This memo describes a search for the biaxial strain in the (010) plane at which BaCa3O4 (C2/m) has a density of 4.42 g/cm³, within 0.01 g/cm³. Each run is a calculation with PBEsol in Quantum ESPRESSO. The available settings are limited to -2.25, -1.5, -0.75 and 0 %, and no runs are possible between or beyond them.

The search begins at 0 %. The result is 4.33 g/cm³. With the result too low, the choice of the next setting follows from the fact that stretching a crystal usually lowers its density. Running -1.5 % gives 4.42 g/cm³. This is within the tolerance, so the search ends here after two runs.